Problem: at which share of Ba replaced by Pb does the band gap of BaTe (rock salt) reach 1.064 eV, within 0.050 eV? Calculations with HSE06@PBE in GPAW answer this. The geometries come from an earlier relaxation with PBEsol. Only the following settings are available for calculation: 0, 25, 50, 75 and 100 %.

The search begins at 50 %, where the value is 1.515 eV. Since the value exceeds the target and one run gives no direction, the next run is at 0 %. The result is 2.136 eV. From the last two runs, a straight line puts the target near 86 %. Taking the closest setting, 75 %, gives 1.292 eV. The linear estimate from the last two runs is about 95 %. The next run is at the nearest setting, 100 %, and gives 1.046 eV. This meets the target 1.064 eV within the tolerance. The search ends, having taken four runs.